Which of 11 crystals of three elements has a maximum zone-centre phonon frequency without LO shift of 337.5 cm⁻¹, to within 10.0 cm⁻¹? Candidates are calculated one after another with PET-OMat-S in UPET.

The mean atomic mass of each candidate is already known and is listed below.

\begin{tabular}{lrr}
\hline
candidate & structure & mean atomic mass (u) \\
\hline
LaPd2Si & R-3m & 94.96 \\
LaAl2As2 & P-3m1 & 68.54 \\
Al2Cu5Rh & R-3m & 59.33 \\
Ga2CS & P3m1 & 45.88 \\
Ti2Ta3C5 & C2/m & 69.86 \\
Al2CoPt & P4/mmm & 76.99 \\
HfCrN2 & P3m1 & 64.62 \\
Ru6GeAs & R-3m & 94.25 \\
Ru2ReSi & Heusler & 104.11 \\
Ti2PdSi2 & P4/mbm & 51.66 \\
CoPtSi2 & P2\_1 & 77.55 \\
\hline
\end{tabular}

For crystals of three elements, previous results show a tendency for the maximum zone-centre phonon frequency without LO shift to be lower where the mean atomic mass is higher. This is used to guide the search.

Ga2CS is taken as the starting candidate, and its maximum zone-centre phonon frequency without LO shift is found to be 590.5 cm⁻¹. That is too high, so the next candidate has a higher mean atomic mass: Al2CoPt, at 76.99 u. It gives 405.5 cm⁻¹. A straight line through the last two results puts the target at a mean atomic mass of about 88.43 u. Among the remaining candidates, Ru6GeAs comes nearest, with 94.25 u, and it gives 293.0 cm⁻¹. With the value too low, CoPtSi2 is chosen next for its lower mean atomic mass of 77.55 u. The calculation returns 341.4 cm⁻¹. This lies within the tolerance around the target of 337.5 cm⁻¹, so this crystal is the one sought. The search required four runs.